We searched for the biaxial strain in the (001) plane that brought the density of NaNiO2 (C2/m) to 4.792 g/cm³, within 0.010 g/cm³, using r2SCAN calculations performed with VASP. The grid of settings comprised -1.5, -0.75, 0, +0.75 and +1.5 % only.

Starting at 0 %, we obtained 4.843 g/cm³. The value obtained so far was too high. Since stretching a crystal usually lowers its density, the next run used +1.5 %, which gave 4.744 g/cm³. According to a linear estimate based on the last two runs, the target lay at about +0.77 %. The next run was therefore made at +0.75 %, giving 4.793 g/cm³. The value was within the tolerance, and the search was complete after three runs.